Tuning the mean nearest-neighbour distance of Si3Ge4Sn2C (R3m) through the pressure

For Si3Ge4Sn2C (R3m), the pressure is varied until the mean nearest-neighbour distance reaches 2.3342 Å within 0.0020 Å. Each run is a PBEsol calculation in Quantum ESPRESSO 7.5. No values are stored for settings other than 0, 2, 4 and 6 GPa.

A first calculation at 6 GPa yields 2.3199 Å.

It is known that pressure usually brings the atoms closer together. With the current value too low, the next setting is 4 GPa, and it gives 2.3349 Å.

Since this lies within the tolerance of the target, no further runs are needed.